Calculations with PBE, run in SIESTA, were set up to find the pressure at which the mean nearest-neighbour distance of Sr4ScNbSe8 (C2/m) reached 2.660 Å, give or take 0.004 Å. Only a fixed set of settings was available for the simulations: 0, 2, 4 and 6 GPa.

The first run, at 2 GPa, gave 2.711 Å. The value so far was too high. Since pressure usually brings the atoms closer together, the next run used 4 GPa, which gave 2.682 Å.

Drawing a straight line through the two latest results suggested about 5.5 GPa. The nearest setting, 6 GPa, gave 2.660 Å. This matched 2.660 Å closely enough, and the search was complete.